This section finds the thickness of a film with (10-10) faces giving TiSiC2 (P6_3mc) an ionisation energy of 4.800 eV, within 0.010 eV, using PBE calculations in Quantum ESPRESSO 7.5. The data set contains runs at 5.6, 8.4, 11.2 and 14 Å and at no other settings.

Run 1: 11.2 Å, result 4.831 eV. Too high. To find the direction, the next run is made at 5.6 Å, giving 5.178 eV. Reversing direction, the run at 14 Å gives 4.796 eV. This is within the tolerance, and the search ends.